This memo records a search for the share of Y replaced by Sc at which YPtBi (half-Heusler) has a lattice parameter a of 6.4870 Å, within 0.0100 Å, using r2SCAN in the unnamed plane-wave code. The set of permitted settings is 0, 25, 50, 75 and 100 %. Runs outside this set are not possible.

The search starts at 0 %, which gives 6.7038 Å. First run at an extreme setting: value too high. Remaining settings are all on one side. Next run: 25 %, result 6.6525 Å. Continuing in the same direction, the run at 50 % gives 6.5992 Å. The result moved toward the target but did not reach it, so the search continues to 75 %, which gives 6.5443 Å. The last step went in the right direction but not far enough. The next run is at 100 %, further on. It gives 6.4878 Å. This satisfies the tolerance, so no further runs are needed. Total: five runs.